This report follows a search among 13 crystals of space group Fmmm that contain tungsten. The target is a density of 14.4 g/cm³ within 0.3 g/cm³, and we calculate each candidate with MACE-MPA-0 in MACE 0.3.16. Each candidate comes with a known mean atomic mass, listed below.

```
candidate  mean atomic mass (u)
Ag2W3                    153.45
TiW6                     164.42
Ta2Al9W                   65.71
HfCoW                    140.42
NbW2Mo2                  130.50
WMo2                     125.25
VW2                      139.54
TiW2                     138.52
W3Mo2Si10                 68.28
ReW2                     184.63
W2MoSi6                   70.24
Hf2W                     180.27
Nb2W3                    147.47
```

For crystals of space group Fmmm that contain tungsten, earlier results show that the density mostly rises with the mean atomic mass, with a higher mean atomic mass giving a higher density. This steers the search.

For Ta2Al9W, the first candidate, we get 7.3 g/cm³. Too low. We therefore turn to Nb2W3, whose mean atomic mass is higher at 147.47 u, and obtain 14.5 g/cm³. With this result the crystal matches 14.4 g/cm³, and the search stops after two runs.